### Finding the right minimum direct gap among crystals that contain lead

Which of 10 crystals that contain lead has a minimum direct gap of 2.2 eV, within 0.1 eV? We calculate the minimum direct gap for one candidate at a time with LDA in CP2K.

The table below summarizes what earlier calculations give for the formation energy of each candidate.

```
candidate         formation energy (eV/atom)
CdPbSeS (Pmm2)                        −0.383
PbTiO3 (I4/m)                         −2.577
Si2Ge4SnPb (I-4)                       0.091
Ge2Pb3Te5 (R-3m)                      −0.233
PbTiO3 (Amm2)                         −2.585
Cd4PbTe4Se (R3m)                      −0.314
Si5Sn2Pb (P-42m)                       0.195
Y2SnPbO6 (R-3)                        −2.648
Si5Ge2PbC4 (R3)                        0.362
Si3Ge5SnPb (P1)                        0.083
```

The choice is guided by earlier results for crystals that contain lead: those whose formation energy is higher mostly have a minimum direct gap that is smaller. We begin with Si5Ge2PbC4, whose minimum direct gap comes out as 0.7 eV. Since the result is below the target, the next candidate should have a lower formation energy. We pick PbTiO3 (I4/m) (−2.577 eV/atom), which gives 2.0 eV. Too low, so a lower formation energy is called for. The next choice is Y2SnPbO6, at −2.648 eV/atom, and it yields 3.2 eV. That is too high, so we turn to a crystal with a higher formation energy: PbTiO3 (Amm2), whose formation energy is −2.585 eV/atom. It gives 2.2 eV. This crystal fits the target of 2.2 eV, which ends the search.